Here there are 13 crystals that contain sulfur, and the goal is the one whose formation energy comes to −0.9099 eV/atom, within 0.0200 eV/atom. Each candidate is calculated separately with PBE+D3, using SIESTA 5.4.2. Here is the mean nearest-neighbour distance for each candidate, taken from earlier calculations:

| candidate | structure | mean nearest-neighbour distance (Å) |
|---|---|---|
| Cd6TeSeS4 | R3 | 2.5740 |
| Zn5CdSeS5 | P3m1 | 2.3500 |
| Mg8TeSeS6 | Pm | 2.4879 |
| Hg7Se2S5 | I-4m2 | 2.5946 |
| Cd3HgTeS3 | Cm | 2.5806 |
| In4TeSeS2 | P3m1 | 2.6768 |
| InS | R3m | 2.5615 |
| CdHgTeS | R3m | 2.6253 |
| Zn7Se2S5 | I-4m2 | 2.3735 |
| Cd7Se2S5 | I-4m2 | 2.5686 |
| MgHgS2 | P-4m2 | 2.4814 |
| Cd5HgSe4S2 | P3m1 | 2.5881 |
| Mg2CdHg2S5 | I-4m2 | 2.5029 |

Among earlier results for crystals that contain sulfur, those with a larger mean nearest-neighbour distance mostly have a higher formation energy, so that is what guides the choice here.

We start with Cd6TeSeS4, and its formation energy comes out as −0.6376 eV/atom.

The result is too high, so a crystal with a smaller mean nearest-neighbour distance comes next: Mg8TeSeS6, with a mean nearest-neighbour distance of 2.4879 Å. It gives −1.4055 eV/atom.

The linear estimate from the last two results is a mean nearest-neighbour distance of about 2.5435 Å. Of those left, InS is nearest, with 2.5615 Å, and it comes out at −0.6362 eV/atom.

Following a straight line through the last two results lands at a mean nearest-neighbour distance near 2.5353 Å. Mg2CdHg2S5, at 2.5029 Å, is the nearest remaining match, and it gives −0.9061 eV/atom.

This is the one we wanted, and the search ends after four runs.